# Finding the strain along [100] under uniaxial stress that gives LaLu2YO6 (Pm) a target transverse strain

The question is which strain along [100] under uniaxial stress brings the transverse strain of LaLu2YO6 (Pm) to −0.499 % within 0.050 %. I calculate this with PBE in GPAW. I could only run the calculations at -2, -1, +1 and +2 %.

The first run, at −2 %, gives 0.547 %. So far the result is too high, and a crystal that is stretched in one direction usually shrinks across it. I therefore tried −1 % next and got 0.269 %. The last two runs, joined by a straight line, point to about +1.8 %. I take +2 % as the nearest setting and obtain −0.497 %. It meets the target of −0.499 % within the tolerance, so I made no further runs.